To find the biaxial strain in the (001) plane at which Tl4PbTe3 (I4/mcm) attains a band gap of 0.54 eV, within 0.01 eV, we performed a series of r2SCAN calculations with VASP. Since runs are possible only at 0, +0.75, +1.5 and +2.25 %, the answer is restricted to these values.

Starting at +1.5 %, we obtain 0.63 eV. With the value above the target and only one run available, we probed the dependence with a calculation at +2.25 %, which gives 0.72 eV. From a linear estimate through the previous two runs, the target should lie at about +0.75 %. The closest setting that can be used is +0.75 %, and it gives 0.54 eV. The result is thus within the tolerance, and the search concluded after three runs in total.